The question for CdRh2Pb3 (Fmm2) is which share of Pb replaced by Ge puts its lattice parameter a at 5.900 Å, allowing 0.010 Å either way. We find out with SevenNet-0 calculations in SevenNet 0.13.0. The settings available for the runs were 0, 33.3, 66.7 and 100 %, and no others.

The first run, at 100 %, gives 5.701 Å. With the first run at an extreme setting and its value too low, every remaining setting lies on one side of it. Of these, we take 33.3 % next, and it gives 5.846 Å. A linear estimate from the last two runs puts the target near 8 %, so we run at 0 %, the closest setting available, and get 5.905 Å. That is close enough to the target of 5.900 Å, and the search stops after three runs.